Using Quantum ESPRESSO with PBEsol, runs for GaAlP2 (P3m1) at different values of strain along [0001] under uniaxial stress are made until the phonon-limited hole mobility at 300 K across the stress comes within 3.00 cm²/(V s) of 168.50 cm²/(V s). The mobility also draws on other calculations: HSE06 bands from VASP, and GGA electron–phonon couplings from Quantum ESPRESSO. Of all possible settings, only -2, -1, 0, +1 and +2 % can be used in a run.

The search starts at 0 %, which gives 189.83 cm²/(V s). That is too high, and one run does not show which way to move, so a second run goes at +2 %. It gives 200.66 cm²/(V s). The last step moved away from the target, so the search turns to -1 % on the opposite side, with 170.59 cm²/(V s). Close enough to 168.50 cm²/(V s). Done after three runs.

Runs so far, in chronological order:

| strain (%) | phonon-limited hole mobility at 300 K across the stress (cm²/(V s)) |
|---|---|
| 0 | 189.83 |
| 2 | 200.66 |
| -1 | 170.59 |